This search seeks the biaxial strain in the (001) plane at which the volume per atom of AlInCu2O4 (C2/m) equals 11.89 Å³ within 0.01 Å³, computed with r2SCAN in the unnamed code. Calculations are available only at -1, -0.5, 0, +0.5 and +1 %.

The run at 0 % returns 11.78 Å³. With the value too low, the next step follows from physics: stretching a crystal usually gives it more volume. Hence +1 %, giving 11.92 Å³. With the target enclosed by 0 % and +1 %, the next run is at +0.5 %. The result is 11.85 Å³. No setting meets the target of 11.89 Å³. It lies between the results for the neighbours +0.5 % and +1 %, both outside tolerance. +1 % comes closest, at 11.92 Å³, and a straight line between the two gives about +0.79 %.